Among 15 crystals of space group P4/nmm, the search looks for an entropy at 298 K of 32.2 J/(K·mol of atoms), within 0.6 J/(K·mol of atoms). Each candidate is calculated in turn with PBEsol in Quantum ESPRESSO. Each candidate's mean atomic mass is known beforehand, as listed below.

```
candidate  mean atomic mass (u)
SrZnPF                       51
KMgP                         31
MoSiAs                       66
WMo                         140
BaIF                         94
CaClF                        32
KNaTe                        63
NaLiSe                       36
PbBrF                       102
BaBrF                        79
LiBeAs                       30
SrZnSbF                      73
KMgSb                        62
PbClF                        87
CaZnAsF                      50
```

The choice is guided by earlier results for crystals of space group P4/nmm: where the mean atomic mass is higher, the entropy at 298 K is mostly higher as well.

The first candidate is KNaTe. Its entropy at 298 K comes out at 44.6 J/(K·mol of atoms). Too high. Next comes LiBeAs, with a lower mean atomic mass of 30 u, giving 22.7 J/(K·mol of atoms). A linear estimate gives a mean atomic mass of about 44 u. The closest remaining candidate is CaZnAsF, at 50 u, with 31.8 J/(K·mol of atoms). This crystal is the one looked for, found after three runs.